At which biaxial strain in the (001) plane does the mean nearest-neighbour distance of PbTiO3 (P4mm) reach 2.0082 Å, within 0.0020 Å? Calculations with PBEsol in VASP 6.6.1 answer this. Only the values -1, 0, +1 and +2 % can be sampled in the calculations.

The starting point is 0 %. It gives 1.9991 Å. The value so far is too low. We know that stretching a crystal usually moves its atoms apart. The next run therefore used +1 %. It gave 2.0081 Å. The result is within the tolerance, so the search stops. In total we made two runs.